## Crystals of space group C2/m: screening by formation energy

The formation energy of 15 crystals of space group C2/m is calculated one candidate at a time, with PBEsol in the unnamed plane-wave code, until one comes within 0.060 eV/atom of -0.432 eV/atom. The mean nearest-neighbour distance of each candidate, known from earlier calculations, is listed in the following table.

```
candidate    mean nearest-neighbour distance (Å)
CuAu5Sn6                                    2.74
Cd4PbSe5                                    2.81
HfTiSi4                                     2.51
Nb2VN3                                      2.10
MoAs2                                       2.53
PdPt3Si8                                    2.39
Ce3ZrO8                                     2.25
Na3Li3CdBr8                                 2.80
BiFeO3                                      2.01
Ti3CN2                                      2.11
TaNb4Ru5                                    2.63
HfTa2NbC4                                   2.22
Y2Si2S7                                     2.22
In2NiAu                                     2.65
CoNi2Ru                                     2.49
```

Earlier results for crystals of space group C2/m show that a larger mean nearest-neighbour distance mostly goes with a higher formation energy. This tendency guided the choice of candidates.

1. The first candidate is Y2Si2S7, with a calculated formation energy of -1.200 eV/atom.
2. The result lies below the target, so CoNi2Ru, whose mean nearest-neighbour distance is larger at 2.49 Å, is calculated next. It yields 0.127 eV/atom.
3. A linear estimate based on the two most recent results suggests a mean nearest-neighbour distance near 2.38 Å. Calculated next is PdPt3Si8, the nearest remaining at 2.39 Å, giving -0.452 eV/atom.

Its value lies within the tolerance, and it is thus the crystal sought.